For Al3GaIn4N8 (Cm), the biaxial strain in the (001) plane that gives a volume per atom of 13.515 Å³ within 0.010 Å³ is determined with PBE, using VASP. Runs are restricted to -0.5, 0, +0.5 and +1 %.

The search is started at 0 %, where 13.355 Å³ is obtained. The value obtained so far is too low. Since stretching a crystal usually gives it more volume, +0.5 % was run next, and 13.437 Å³ was obtained. From a straight line through the two most recent results, the target is expected near +0.98 %. At +1 %, the closest available setting, 13.520 Å³ is obtained. The tolerance is met, and the search is concluded after three runs.